## Screening crystals of the Cu3Au type by density

Here the question is which of 14 crystals of the Cu3Au type reaches a density of 18.05 g/cm³, within 0.60 g/cm³. We answer it by calculating one candidate after another with rSCAN in VASP 6.6.1.

The table below lists the mean atomic mass of each candidate, which is already known.

| candidate | mean atomic mass (u) |
|---|---|
| CoPd3 | 94.5 |
| Fe3Pt | 90.7 |
| ScPt3 | 157.5 |
| TaCo3 | 89.4 |
| FeCo3 | 58.2 |
| Ag3Sb | 111.3 |
| Al3Pb | 72.0 |
| Ag3Au | 130.1 |
| Mg3Sn | 47.9 |
| FePt3 | 160.3 |
| Mg3P | 26.0 |
| Ni3Pt | 92.8 |
| LiGa3 | 54.0 |
| InPt3 | 175.0 |

Earlier results for crystals of the Cu3Au type show that those with a higher mean atomic mass mostly have a higher density, and this guides the choice of the next candidate. We begin with Ag3Sb and obtain 9.62 g/cm³. The result falls short of the target. We turn to a crystal with a higher mean atomic mass, InPt3 with 175.0 u, and obtain 17.92 g/cm³. This matches the target of 18.05 g/cm³, and the search stops after two runs.